The aim is to find the biaxial strain in the (0001) plane at which GaFe3Bi (R-3m) has a volume per atom of 15.29 Å³, to within 0.04 Å³. Calculations were performed with PBE using VASP 6.6.1. Results exist for the settings -1.6, -0.8, 0, +0.8 and +1.6 % only. Intermediate settings were not computed.

The search begins at 0 %, where the result is 15.46 Å³. As stretching a crystal usually gives it more volume, and the value obtained so far was too high, the search continued with -1.6 %. The result was 15.11 Å³. A straight line through the last two runs reaches the target at about -0.78 %. The nearest available setting is -0.8 %, which gives 15.29 Å³. As the result falls within the tolerance, the search is complete.

All of the runs described in this section appear in the table below, ordered as they were performed.

```
strain (%)  volume per atom (Å³)
0                          15.46
-1.6                       15.11
-0.8                       15.29
```